Using VASP and r2SCAN, a series of runs was performed on ZrMoN2 (R-3m) to locate the pressure at which its lattice parameter a equals 3.164 Å within 0.003 Å. Calculations are available only at 0, 5, 10 and 20 GPa.

At 0 GPa, the initial calculation yields 3.198 Å.

The result up to this point is too high. Given that pressure usually shortens the lattice parameters, the setting 10 GPa is taken next, and it gives 3.165 Å. As this lies within the tolerance around the target value, 3.164 Å, the search stops here after two runs.